At which biaxial strain in the (0001) plane does the in-plane stress of HfW3Mo2N6 (P-3m1) come to 6.9 GPa, within 1.0 GPa? We determine this with MACE-MPA-0 in MACE. Only the settings -2, -1, +1 and +2 % are open to calculation.

A first calculation at −1 % gives −8.1 GPa. The value so far is too low. Since more stretching needs more tensile stress, the next run moves to +1 %, which gives 6.7 GPa. The result meets the target within the tolerance, and the search stops after two runs.